Calculations with PBEsol in SIESTA were made for one candidate after another, to find among 15 crystals that contain oxygen one with a shear modulus of 86 GPa within 3 GPa.

The formation energy of each candidate was known from earlier calculations and is listed in the table below.

| candidate | structure | formation energy (eV/atom) |
|---|---|---|
| ZnGa4CdO8 | F-43m | −1.9131 |
| Ba2ZrHfO6 | P4/mmm | −3.5481 |
| CrWO6 | P4/mmm | −1.8387 |
| LuAuO2 | P6_3/mmc | −2.2570 |
| In2CO | P-6m2 | −0.0942 |
| Sc3BiO6 | R3 | −3.0933 |
| Na2SnO3 | Cmcm | −1.6545 |
| HfO2 | P4_2/mnm | −3.6609 |
| Ba2TaRuO6 | Fm-3m | −2.7284 |
| ScInO3 | R3m | −2.6379 |
| LaCoSeO2 | Pmm2 | −1.8713 |
| ZnBeO2 | Pmn2_1 | −2.1740 |
| Sr2SiO4 | I4/mmm | −3.0757 |
| LiYO2 | I4_1/amd | −3.0910 |
| Ca6SiGeO2 | Fm-3m | −1.6939 |

For crystals that contain oxygen, earlier results showed that the shear modulus was mostly lower where the formation energy was higher. The search made use of this.

LuAuO2 was calculated first and gave 29 GPa.

Since the value was below the target, the search moved to a lower formation energy with HfO2, at −3.6609 eV/atom, which gave 104 GPa.

A linear estimate from the last two results placed the target near a formation energy of −3.3240 eV/atom. The closest remaining candidate was Ba2ZrHfO6, at −3.5481 eV/atom, which gave 104 GPa.

Since the value was above the target, the search moved to a higher formation energy with Sr2SiO4, at −3.0757 eV/atom, which gave 87 GPa.

This crystal was the one sought, and no further candidates were examined.